**Looking for the right defect formation energy among sulfur vacancies**

Here we search for a defect formation energy of 2.17 eV, within 0.10 eV, among 12 sulfur vacancies. Candidates are calculated one at a time with r2SCAN+D3(BJ) in the unnamed code.

For each candidate, the maximum shift of a host atom is known from earlier calculations, as shown in the table.

| candidate | crystal structure | defect | max. shift of a host atom (Å) |
|---|---|---|---|
| Ta3NbSeS7 | P3m1 | S vacancy (site 7 of 7), cell of 35 atoms | 0.554 |
| WS2 | P6_3/mmc | S vacancy, +2.4% biaxial strain in the (0001) plane, cell of 23 atoms | 0.040 |
| Al4TeSeS2 | P3m1 | S vacancy (site 2 of 2), cell of 71 atoms | 0.173 |
| HfSn3S8 | Cm | S vacancy (site 1 of 8), cell of 23 atoms | 0.564 |
| Ta2W2TeS7 | P3m1 | S vacancy (site 5 of 7), cell of 35 atoms | 0.548 |
| Pt3SnSe6S2 | P3m1 | S vacancy (next to 3 Sn), cell of 35 atoms | 0.661 |
| Sn2SeS3 | P-3m1 | S vacancy, cell of 35 atoms | 0.579 |
| La3SO3 | R-3 | S vacancy, cell of 27 atoms | 0.024 |
| WMoS4 | Pm | S vacancy (site 2 of 4), cell of 35 atoms | 0.097 |
| HfNb2SnS8 | P3m1 | S vacancy (site 2 of 8), cell of 47 atoms | 0.026 |
| TaWSeS3 | P3m1 | S vacancy (site 2 of 6), cell of 35 atoms | 0.071 |
| NbReMoS6 | – | S vacancy (next to 2 Mo and 1 Nb), sheet, cell of 26 atoms | 0.075 |

Among sulfur vacancies, earlier results show the defect formation energy mostly falling as the maximum shift of a host atom rises: a larger maximum shift of a host atom usually means a lower defect formation energy. This guides the search. We start with the S vacancy in HfNb2SnS8. Its defect formation energy is 4.37 eV. That is too high, so the next candidate should have a larger maximum shift of a host atom: the S vacancy in Ta2W2TeS7, with 0.548 Å. It gives 3.10 eV. The result is above the target. We therefore pick a crystal with a larger maximum shift of a host atom, the S vacancy in Pt3SnSe6S2 (0.661 Å), and get 1.82 eV. Drawing a straight line through the last two points, we expect the target at a maximum shift of a host atom of about 0.630 Å. We pick the S vacancy in Sn2SeS3, whose maximum shift of a host atom of 0.579 Å is nearest, and get 2.23 eV. This is within the tolerance, so this crystal is the one we were looking for.